We ask which of 11 crystals of space group I4/mmm that contain chlorine has a band gap of 4.704 eV, within 0.200 eV, and calculate the band gap one candidate at a time with PBE in the unnamed code. Earlier calculations give the mean nearest-neighbour distance of each candidate, as the table lists.

```
candidate    mean nearest-neighbour distance (Å)
Na4ZnTe2Cl2                                2.750
SrPb2Cl6                                   2.792
CdPb2Cl6                                   2.753
Sr2CaCl6                                   2.814
Ba2CaCl6                                   2.871
Na2Li4MnCl8                                2.621
Cs2HgPdCl6                                 2.643
Sr2CuI2Cl4                                 2.618
Ba2CuI2Cl4                                 2.687
Ca2CuI2Cl4                                 2.585
Ca3Cu2Cl2O4                                2.256
```

Among crystals of space group I4/mmm that contain chlorine, a larger mean nearest-neighbour distance mostly goes with a larger band gap, according to earlier results. The search uses this to pick the next candidate.

The first candidate is CdPb2Cl6, and its band gap comes out as 2.033 eV. Since the value lies below the target, we choose a larger mean nearest-neighbour distance and calculate Ba2CaCl6 (2.871 Å), which gives 4.680 eV. With this result the search finds its crystal and stops after two runs.